Sought is the crystal among 12 crystals of space group P-4m2 with a band gap of 4.47 eV, within 0.10 eV. The band gap is calculated one candidate at a time with HSE06 in PySCF. Relaxation of the crystal structures had been carried out with r2SCAN in advance.

The mean atomic mass, already known for each candidate, is listed below.

| candidate | mean atomic mass (u) |
|---|---|
| Si3Sn | 50.74 |
| YGaN2 | 46.66 |
| Si3Ge | 39.22 |
| GaIn3N4 | 58.78 |
| GaInSb2 | 107.02 |
| Hg2SeS | 128.05 |
| HfSnO4 | 60.20 |
| Ga2SbAs | 84.03 |
| B2AsN | 27.64 |
| In2SbAs | 106.58 |
| Pb2SeS | 131.36 |
| GaAl3N4 | 25.84 |

In choosing among the candidates, use is made of the observation that, for crystals of space group P-4m2, a higher mean atomic mass mostly goes with a smaller band gap.

A band gap of 3.29 eV is obtained for HfSnO4, the first candidate. Too low. A lower mean atomic mass is chosen next, that of B2AsN (27.64 u), which yields 0.93 eV. The result for B2AsN moved away from the target, against the rule of thumb, so the mean atomic mass is not all that counts. The search is continued. Since the value is too low, GaAl3N4 is calculated next for its lower mean atomic mass of 25.84 u. The result is 4.47 eV. This crystal is therefore the one that was sought, and the search ends.